Here the search is over 8 crystals of space group P-42_1m for a band gap of 1.9 eV, allowing 0.1 eV. The calculations are done one at a time with r2SCAN in VASP 6.6.1.

Earlier calculations give the formation energy for every candidate, listed below.

```
candidate  formation energy (eV/atom)
NaGe5                            0.04
ZrGeO4                          −2.71
HfSnO4                          −2.87
NaSn5                           −0.07
HfSiO4                          −3.24
HfGeO4                          −2.79
TiGeO4                          −2.57
YAgTe2                          −1.11
```

In crystals of space group P-42_1m, the formation energy and band gap have tended to move in opposite directions in earlier results: a higher formation energy mostly means a smaller band gap. That guides the search.

The first candidate is HfSnO4, with a band gap of 3.4 eV.

This is too high. Going to a higher formation energy leads to YAgTe2, at −1.11 eV/atom, which gives 1.1 eV.

That falls short, so the next candidate is TiGeO4, with a lower formation energy of −2.57 eV/atom. Its result is 2.0 eV.

With this result the crystal counts as a match for 1.9 eV, and no further candidates need to be checked.